# A crystal with a set band gap among crystals of space group P4/mmm

Which of 11 crystals of space group P4/mmm has a band gap of 0.552 eV, within 0.090 eV? Band gap is calculated one candidate at a time with r2SCAN+rVV10 in VASP. Each candidate already has a calculated formation energy, listed below.

| candidate | formation energy (eV/atom) |
|---|---|
| ScAlAs2 | −0.8645 |
| ZrHfC2 | −1.1302 |
| ScInN2 | −1.1054 |
| AlCu | −0.1696 |
| Na2CaH2Cl2 | −1.2894 |
| Pb4Se3S | −0.6786 |
| TiSnPb2O6 | −2.1776 |
| MgScNO | −2.6064 |
| ZnCdO2 | −1.1972 |
| BiSb | 0.0878 |
| HfTiPb2O6 | −2.7622 |

Among crystals of space group P4/mmm, a higher formation energy has mostly gone with a smaller band gap in earlier results. The choice follows this.

The first candidate, HfTiPb2O6, gives 1.976 eV. To bring the result down, Na2CaH2Cl2 was tried, having a higher formation energy of −1.2894 eV/atom. It gives 3.125 eV. Na2CaH2Cl2 moved away from the target, against the rule of thumb, so formation energy is not all that counts. The search continues. To bring the result down, AlCu was tried, having a higher formation energy of −0.1696 eV/atom. It gives 0.000 eV. Linear estimate from the last two results: formation energy about −0.3674 eV/atom. Closest remaining is Pb4Se3S, at −0.6786 eV/atom, giving 0.524 eV. This is the crystal sought, found after four runs.